We calculate the formation energy of 10 crystals that contain niobium one by one with OFR2 in VASP 6.6.1 until one lands within 0.04 eV/atom of 0.17 eV/atom.

Earlier calculations give the mean nearest-neighbour distance of each candidate, as listed below.

| candidate | structure | mean nearest-neighbour distance (Å) |
|---|---|---|
| Hf2TiNbN2 | Amm2 | 2.122 |
| Nb4Co4Si3Ge | P-43m | 2.416 |
| NbCr2 | cubic Laves | 2.566 |
| Ti3NbAl12 | Im-3m | 2.780 |
| Nb6AlSb | Pm-3 | 2.635 |
| Nb6AlSb | F4_132 | 2.682 |
| Nb4C3N | Fmm2 | 2.246 |
| Nb5C2N3 | P-6m2 | 2.228 |
| Nb3Sn | Pm-3n | 2.713 |
| TaNb5 | F-43m | 2.841 |

For crystals that contain niobium, earlier results link a larger mean nearest-neighbour distance to a higher formation energy in most cases, and the search follows this trend. First, Hf2TiNbN2 yields -1.34 eV/atom. To raise the value, we pick a crystal with a larger mean nearest-neighbour distance, TaNb5 at 2.841 Å. It gives 0.14 eV/atom. This crystal meets the target of 0.17 eV/atom, so the search ends after two runs.